## Worked exercise: setting the electronic permittivity of CdZnS2 (P-4m2) through the biaxial strain in the (001) plane

For CdZnS2 (P-4m2), the question was which biaxial strain in the (001) plane would bring the electronic permittivity to 6.211, within 0.005. Runs with PBE in VASP were made to settle it. Runs could be carried out only at -4.5, -3, -1.5 and 0 %, so the search was restricted to these settings.

The search started with a run at 0 %, which gave 6.115. With the first run at the end of the available range and its result too low, every remaining candidate lay on one side. We took -3 % next and obtained 6.154.

The last step went the right way but not far enough, so the next run was made further on, at -4.5 %. It gave 6.208. This was within the tolerance of the target, and the search ended after three runs.